Using the unnamed code with rVV10, candidates from 8 tungsten vacancies in crystals that contain sulfur are calculated one by one until the defect formation energy matches 5.08 eV within 0.10 eV.

Before starting, look at the outward shift of the neighbours of the candidates, which earlier calculations provide:

\begin{tabular}{lrrr}
\hline
candidate & crystal structure & defect & mean outward shift of neighbours (Å) \\
\hline
W2Mo2Se3S5 & P3m1 & W vacancy (next to 6 S), cell of 35 atoms & 0.03 \\
W4Se7S & Pm & W vacancy (site 2 of 4), cell of 23 atoms & 0.01 \\
W2Se3S & P3m1 & W vacancy (next to 6 Se), cell of 23 atoms & -0.02 \\
WMoS4 & P-3m1 & W vacancy, cell of 35 atoms & 0.00 \\
W3MoS8 & P-6m2 & W vacancy (site 2 of 2), cell of 35 atoms & 0.00 \\
WMoSe2S2 & P3m1 & W vacancy (next to 6 S), cell of 35 atoms & 0.03 \\
WMoTe2S2 & P-6m2 & W vacancy, −1.6\% biaxial strain in the (0001) plane, cell of 23 atoms & -0.10 \\
WTeS & P-6m2 & W vacancy (next to 6 Te), cell of 35 atoms & -0.08 \\
\hline
\end{tabular}

To pick the next candidate, we use a trend seen in earlier results for tungsten vacancies in crystals that contain sulfur: a larger outward shift of the neighbours mostly comes with a higher defect formation energy.

1. First, the W vacancy in W2Se3S is calculated, giving 4.09 eV.
2. Too low. A larger outward shift of the neighbours is needed, so the W vacancy in WMoS4 (0.00 Å) is next, giving 5.15 eV.

This crystal matches the target of 5.08 eV within the tolerance, so it is the one we were looking for.